Finding the biaxial strain in the (100) plane that gives SiGe2Sn (Pm) its target in-plane stress

The question for SiGe2Sn (Pm) is at which biaxial strain in the (100) plane its in-plane stress reaches -0.47 GPa, within 0.10 GPa. We answer it with SevenNet-0 calculations in SevenNet. For this study, runs are limited to -1.5, -0.75, +0.75 and +1.5 %, with nothing in between.

Starting point: +0.75 %, which gives 0.46 GPa. So far the result is too high. We know that more stretching needs more tensile stress, so that points to -1.5 % as the next setting. It gives -1.00 GPa. A straight line through the last two runs reaches the target at about -0.68 %. The nearest available setting is -0.75 %, which gives -0.49 GPa. Close enough to the target of -0.47 GPa, so we are done after three runs.